The question here is at which share of Cu replaced by Pt the lattice parameter c of Cu4Ag3 (I4/mmm) reaches 26.115 Å, within 0.200 Å. We answer it with EAM calculations in LAMMPS. The available settings are limited to 0, 25, 87.5 and 100 %.

Our first try is at 87.5 %, which gives 28.345 Å. Since the value is too high and one run shows no direction, we add a run at 25 %. It comes out at 26.238 Å. This is close enough to the target, and no further runs are needed.